Dependence of the mean nearest-neighbour distance of TaRuPb2O6 (Fm-3m) on the biaxial strain in the (111) plane and choice of a working point

Target: a mean nearest-neighbour distance of 2.156 Å for TaRuPb2O6 (Fm-3m), within 0.001 Å, reached by adjusting the biaxial strain in the (111) plane. Method: PBE, in VASP. Calculations are available only at the following settings: -3, -2, -1 and 0 %.

Run 1 is made at 0 %. It gives 2.174 Å. Because stretching a crystal usually moves its atoms apart, a result that is too high tells us which side to search next. The protocol takes -2 % and obtains 2.156 Å. That is within the tolerance, and no further run is needed.